# What biaxial strain in the (0001) plane brings FeCoNi2 (R-3m) to the wanted volume per atom

At which biaxial strain in the (0001) plane does the volume per atom of FeCoNi2 (R-3m) reach 10.613 Å³, within 0.020 Å³? Calculations with SevenNet-l3i5 in SevenNet answer this. Calculations can only be carried out at the following settings: -1.5, -1, -0.5 and 0 %.

We start at 0 %. The result is 10.912 Å³. The value so far is too high. Since stretching a crystal usually gives it more volume, the next setting to try is -1 %, which gives 10.705 Å³. From a straight line through the two latest points, the target should be near -1.44 %. At -1.5 %, the nearest possible setting, we get 10.604 Å³. This meets the target of 10.613 Å³ within the tolerance, and the search ends.